**Selecting one of the crystals that contain selenium by its cohesive energy**

We search 8 crystals that contain selenium for a cohesive energy of 3.6 eV/atom, within 0.1 eV/atom. Each candidate is calculated in turn with r2SCAN in VASP 6.6.1. The crystal structures were relaxed beforehand with HSE06.

The candidates and their known mean atomic mass are listed here.

```
candidate    structure  mean atomic mass (u)
MgSe       zinc blende                  51.6
ZnAlSbSe           R3m                  73.3
ZnAlAsSe           R3m                  61.6
CdSe       zinc blende                  95.7
MgSe         rock salt                  51.6
LiAgB2Se4          I-4                  56.5
CaCu2Se2         P-3m1                  65.0
MgCdSe2          P-4m2                  73.7
```

Earlier results for crystals that contain selenium show that those with a higher mean atomic mass mostly have a lower cohesive energy. This guides the choice.

1. The search begins with CdSe. The calculated cohesive energy is 2.6 eV/atom.
2. To bring the value up, a crystal with a lower mean atomic mass is chosen. This is ZnAlAsSe (61.6 u), which gives 3.4 eV/atom.
3. Too low. Next is MgSe (zinc blende), whose mean atomic mass is lower at 51.6 u. The result is 3.6 eV/atom.

That is within the tolerance, so this crystal is the one sought. The search took three runs.